The aim here is to find the biaxial strain in the (11-20) plane at which Al2GaIn2As5 (R3m) has a density of 4.89 g/cm³, within 0.01 g/cm³, using PBE+D3(BJ) calculations in CP2K. Only the settings -3, -2, -1 and 0 % are available for runs in this workflow.

A first calculation at 0 % returns 4.81 g/cm³. Because stretching a crystal usually lowers its density and the current value is too low, the workflow selects -1 % as the next setting. It returns 4.87 g/cm³. This moves towards the target without reaching it. Continuing in the same direction, -2 % gives 4.94 g/cm³. The workflow reports no suitable setting. The target, 4.89 g/cm³, falls between the results of the adjacent settings -2 % and -1 %, and neither is within the tolerance. -1 % is the closer, giving 4.87 g/cm³. A linear estimate puts the crossing at about -1.3 %.